Hunting for a particular minimum direct gap among crystals that contain tin

We look for a crystal with a minimum direct gap of 0.5 eV, within 0.1 eV, among 12 crystals that contain tin, calculating one candidate after another with PW91 in GPAW. The formation energy of every candidate is known from earlier calculations and is listed here.

```
candidate   structure  formation energy (eV/atom)
SnSiO4            I-4                     -2.0480
Tl2SnAs2S6        P-3                     -0.3186
K4SnS4          P-43m                     -0.9871
HfTiSn2O6        Amm2                     -2.4012
K4SnTe4         P-43m                     -0.7862
ZnSn2SeS2        P3m1                     -0.4416
SnSiO4          F-43m                     -1.9769
HfSnO4           Cmmm                     -2.5888
SnSiO4           Cmmm                     -2.0071
Si3Sn           P-4m2                      0.1248
MgSnN2          I-42d                     -0.3590
HfSnTe2Se2         C2                     -0.4576
```

For crystals that contain tin, past results indicate that the formation energy and the minimum direct gap tend to move in opposite directions. A higher formation energy therefore points to a smaller minimum direct gap, which informs the next choice.

The first candidate is HfSnO4, with a minimum direct gap of 2.2 eV. The last result is too high. Going to a higher formation energy means K4SnTe4, with -0.7862 eV/atom, and its result is 0.9 eV. From the last two results, the linear estimate is a formation energy of about -0.2316 eV/atom. Tl2SnAs2S6 comes nearest among those not yet tried, with -0.3186 eV/atom, and gives 1.1 eV. The result for Tl2SnAs2S6 is further from the target than before, against the rule of thumb, which means the formation energy does not tell the whole story. The search goes on regardless. Since the value is above the target, a crystal with a higher formation energy comes next. Si3Sn, whose formation energy is 0.1248 eV/atom, yields 0.5 eV. That settles it: this is the crystal that meets the target of 0.5 eV.